Tuning the band gap of Ga2AsP (R3m) by strain along [0001] under uniaxial stress

To find the strain along [0001] under uniaxial stress at which the band gap of Ga2AsP (R3m) comes to 0.802 eV within 0.020 eV, we ran PBE calculations in FLEUR MaX-R8.1. Runs were only possible at -1.5, 0, +1.5 and +3 %.

A first run was made at 0 % and gave 0.726 eV. Because the value was too low and one run gave no direction, we made a second run at +3 %. It came out at 0.466 eV. A straight line through the last two runs reached the target at about -0.9 %. The nearest available setting was -1.5 %, which gave 0.799 eV. That result met the target of 0.802 eV, and no further runs were made.

The table below lists every run in the order it was carried out.

```
strain (%)	band gap (eV)
0	0.726
3	0.466
-1.5	0.799
```